Here it is shown how the biaxial strain in the (0001) plane can be found at which the mean nearest-neighbour distance of MoSe2 (P6_3/mmc) equals 2.541 Å to within 0.002 Å. Each run is a calculation with PBE+D3(BJ) in VASP 6.6.1. Runs are restricted to a fixed set of settings, namely -2.4, -1.2, 0, +1.2 and +2.4 %.

To begin with, a calculation is made at 0 %. It gives 2.528 Å. So far the result is too low. It is known that stretching a crystal usually moves its atoms apart. Accordingly, +1.2 % is tried next, and 2.536 Å is obtained. From the last two runs, a straight line gives about +1.9 % for the target. The closest available setting, +2.4 %, is chosen, and 2.544 Å is found. The search ends here without success. Between +1.2 % and +2.4 % there is no further setting, and the target of 2.541 Å is passed somewhere between their results, yet both lie outside the tolerance. +2.4 % gives the nearest value, 2.544 Å. Interpolating linearly, about +1.9 % would be needed.